## Finding the biaxial strain in the (100) plane that gives GaCuSe2 (Pmn2_1) a set volume per atom

At which biaxial strain in the (100) plane does GaCuSe2 (Pmn2_1) reach a volume per atom of 22.404 Å³, within 0.040 Å³? PBEsol calculations in SIESTA answer this. Only the settings -1, 0, +1 and +2 % are available for runs.

Start at 0 %, which gives 22.175 Å³. The current value is too low. As stretching a crystal usually gives it more volume, +1 % is the setting to try next. It gives 22.413 Å³. This meets the target: +1 % gives 22.413 Å³, after two runs. An interpolation between the runs gives about +0.96 % for exactly 22.404 Å³.